Adjusting biaxial strain in the (110) plane to reach a chosen density in PbO2 (rutile)

For PbO2 (rutile), I searched for the biaxial strain in the (110) plane that brings the density to 9.654 g/cm³ ± 0.010 g/cm³. All runs used LDA in VASP 6.6.1. The available settings are limited to -0.5, 0, +0.5 and +1 %, and I have no runs at any other value.

Starting point: 0 %, result 9.574 g/cm³.
The value so far is too low. Since stretching a crystal usually lowers its density, I moved to −0.5 %, which gave 9.650 g/cm³.
With 9.650 g/cm³ at −0.5 %, the target of 9.654 g/cm³ is met after two runs.